## Finding the share of Hg replaced by Mg that gives ZnHgS2 (R3m) a target lattice parameter c

The aim of this search is to find the share of Hg replaced by Mg at which the lattice parameter c of ZnHgS2 (R3m) reaches 19.535 Å, within 0.030 Å. Each run is an r2SCAN calculation in VASP 6.6.1. Calculations are possible at 0, 25, 50, 75 and 100 %. Settings in between these values are not covered.

A first run is made at 25 %. It gives 19.713 Å. The value so far is too high, but one run gives no direction. A second run at 75 % gives 19.363 Å. A straight line through the last two runs reaches the target at about 50 %. The nearest available setting is 50 %, which gives 19.550 Å. That is close enough to the target of 19.535 Å, and the search stops after three runs.